Goal: a minimum direct gap of 1.37 eV (tolerance 0.01 eV) for BeCd3SeS3 (R3m), by adjusting the shear strain between [1-100] and [11-20]. Method: optB88-vdW in VASP. The crystal structures were relaxed beforehand with r2SCAN. Only the settings 0, +1.5, +3 and +4.5 % are open to me for calculations.

Starting point: 0 %, result 1.43 eV. Because the first result was too high at the extreme setting, only one side of the range is left to search. I took +1.5 % next and obtained 1.40 eV. A straight line through the last two runs reaches the target at about +3.0 %. The nearest available setting is +3 %, which gave 1.37 eV. The result lies within the tolerance of the target, so no further runs are needed.